### Finding the strain along a shortest lattice vector under uniaxial stress that gives Ti2Sn2SeS7 (single layer) a target mean nearest-neighbour distance

Runs with LDA in SIESTA are used to find the strain along a shortest lattice vector under uniaxial stress at which the mean nearest-neighbour distance of Ti2Sn2SeS7 (single layer) equals 2.446 Å within 0.001 Å. Calculations are available only at the following settings: 0, +0.8, +1.6 and +3.2 %.

A first calculation at 0 % yields 2.444 Å. So far the result is too low. It is known that stretching a crystal usually moves its atoms apart. The search therefore continues with +0.8 % and obtains 2.446 Å. Here the result meets the tolerance, and the search ends.